### Biaxial strain in the (001) plane as a handle on the in-plane stress of Zr3HfO8 (P-4m2)

Let's find, for Zr3HfO8 (P-4m2), the biaxial strain in the (001) plane at which the in-plane stress is 4.1 GPa, allowing 0.8 GPa either way. The calculations are done with SevenNet-0 in SevenNet. Before guessing, remember that the setting can only be -1.5, -0.75, +0.75 and +1.5 %, because those are the runs we are able to do.

Starting with -0.75 %, the result is -3.8 GPa.

Here is the reasoning. The value is too low, and more stretching needs more tensile stress. Following that, we pick +0.75 % and get 3.8 GPa.

That is within the tolerance, so we stop.